## Minimum direct gap among crystals of four elements

Which of 11 crystals of four elements has a minimum direct gap of 1.159 eV, within a tolerance of 0.100 eV? To answer this, the minimum direct gap is computed for each candidate in turn with RPBE in SIESTA. Prior to these calculations, the structures were relaxed with PBE.

For all candidates, the mean atomic mass is available beforehand and appears in the table that follows.

| candidate | mean atomic mass (u) |
|---|---|
| InGaZnO4 (R3m) | 44.8 |
| Y2SiGeO7 (Cm) | 35.5 |
| Al3Ga2BN6 (P3m1) | 26.3 |
| Mg2Zn2HgTe5 (R3m) | 101.8 |
| Be2Cd2HgSe5 (P3m1) | 83.8 |
| ZrHfTi2O8 (Pm) | 41.1 |
| BaAl2SnO6 (R32) | 40.6 |
| Mg2ZnCd4S7 (R-3m) | 56.3 |
| BeCdHgTe3 (P3m1) | 117.5 |
| K2Na3Ag3Se4 (Cm) | 65.6 |
| AlAuAsI (R3m) | 106.4 |

For crystals of four elements, the minimum direct gap has been found in most cases to decrease as the mean atomic mass increases, which informs the selection of the next candidate.

The first calculation concerns Y2SiGeO7 and yields a minimum direct gap of 4.581 eV.

The value lies above the target. The next candidate is therefore BeCdHgTe3, with a higher mean atomic mass of 117.5 u, and its calculation yields 0.666 eV.

Joining the last two results by a straight line indicates a mean atomic mass of roughly 107.2 u for the target. The nearest remaining candidate is AlAuAsI (106.4 u), which gives 1.073 eV.

The result matches the target of 1.159 eV, so this crystal is the one sought, found after three runs.